The question was which of 8 crystals that contain gallium has a transverse speed of sound of 3.64 km/s, within 0.07 km/s. The transverse speed of sound was calculated with MACE-MPA-0 in MACE, for one candidate at a time.

From earlier calculations, the following values of mean nearest-neighbour distance are available for the candidates:

| candidate | structure | mean nearest-neighbour distance (Å) |
|---|---|---|
| TiMnGa2 | Pmmm | 2.6984 |
| NaGa6Pd | P4/mmm | 2.6607 |
| AlGa2BSb4 | Cm | 2.4997 |
| Al3GaS6 | R3 | 2.3936 |
| YScGaN3 | P3m1 | 2.2537 |
| Ga4Co | Im-3m | 2.3932 |
| Ga3InSbAs3 | Cm | 2.5317 |
| LiGa2Ag | P2/m | 2.7773 |

The candidates were chosen with the help of earlier results for crystals that contain gallium, in which a larger mean nearest-neighbour distance mostly goes together with a lower transverse speed of sound.

For AlGa2BSb4, the first candidate, the transverse speed of sound came out as 2.20 km/s. Too low a result was obtained, and the next candidate, YScGaN3, was picked for its smaller mean nearest-neighbour distance of 2.2537 Å. Its result is 3.68 km/s. This agrees with the target of 3.64 km/s within the tolerance, and the search was concluded with this crystal. In total, two runs were made.